## Searching films with (001) faces that contain germanium for a target work function

This page records a search among 9 films with (001) faces that contain germanium for a work function of 3.666 eV, with a tolerance of 0.050 eV. Each candidate is calculated in turn with PBEsol in GPAW 26.7.0. Earlier calculations give the following mean nearest-neighbour distances for the candidates.

| candidate | crystal structure | film | mean nearest-neighbour distance (Å) |
|---|---|---|---|
| NiRuSiGe(001) | P2_1 | 14.1 Å | 2.37 |
| Hf3Co2Ge3(001) | Cmcm | 13.2 Å | 2.49 |
| HfGe2(001) | Cmcm | 5.6 Å | 2.64 |
| W3Si5Ge(001) | C2 | 6.6 Å | 2.52 |
| WSiGe(001) | C2/m | 6.0 Å | 2.59 |
| Ta3Si5Ge(001) | C2 | 6.6 Å | 2.61 |
| TiTa2Si3Ge3(001) | C2 | 13.3 Å | 2.60 |
| NiIrGe(001) | P4/nmm | 12.2 Å | 2.44 |
| ZrAgGe(001) | I4/mmm | 14.3 Å | 2.73 |

Earlier results for films with (001) faces that contain germanium show that those with a larger mean nearest-neighbour distance mostly have a smaller work function, which guides the choice.

We start with WSiGe(001), which gives 4.871 eV.

The result is too high. Choosing a larger mean nearest-neighbour distance, we take ZrAgGe(001), whose mean nearest-neighbour distance is 2.73 Å, and get 3.605 eV.

This is below the target, so we move to a crystal with a smaller mean nearest-neighbour distance, namely Ta3Si5Ge(001) (2.61 Å), which gives 4.304 eV.

This is above the target, so we move to a crystal with a larger mean nearest-neighbour distance, namely HfGe2(001) (2.64 Å), which gives 4.295 eV.

The results gathered so far, together with the search rule, narrow the mean nearest-neighbour distance of the wanted crystal to between 2.64 Å and 2.73 Å. As there are no untried candidates in that range, the search ends here. The closest we got was ZrAgGe(001)'s value of 3.605 eV.